### The pressure at which Si2Ge (Imm2) reaches the wanted volume per atom

In this part we want to find the pressure at which the volume per atom of Si2Ge (Imm2) reaches 20.445 Å³, within 0.020 Å³. To answer this we ran calculations with r2SCAN in VASP 6.6.1. The calculations could be done at 0, 0.5, 1 and 2 GPa only.

The first run, at 0 GPa, gives 20.883 Å³. Since pressure lowers the volume per atom and our value was too high, it made sense to try 0.5 GPa next. That run gave 20.772 Å³.

A linear estimate based on the last two runs gives about 1.97 GPa. We ran 2 GPa, as close to that as possible, and obtained 20.445 Å³. That lies within the tolerance of the target, so no more runs are needed.